Here we search for the biaxial strain in the (001) plane at which the mean nearest-neighbour distance of BaTi2PbO6 (Amm2) equals 2.0227 Å to within 0.0004 Å, using PET-OMAD-S+D3(BJ) in UPET. The workflow supports runs at -1.5, -0.75, 0, +0.75 and +1.5 % and at no other settings.

The first run, at +1.5 %, gives 2.0310 Å.

So far the result is too high. We know that stretching a crystal usually moves its atoms apart, and that points the search toward +0.75 %. The run with +0.75 % gave 2.0305 Å.

The last step went the right way but not far enough, so we go further, to 0 %. That gives 2.0299 Å.

We are getting closer but have not reached the target yet, so we continue to −0.75 %, which gives 2.0269 Å.

From a straight line through the two latest points, the target should lie near −1.80 %. At −1.5 %, the nearest available setting, we get 2.0229 Å.

This meets the target of 2.0227 Å within the tolerance, so no further runs are needed.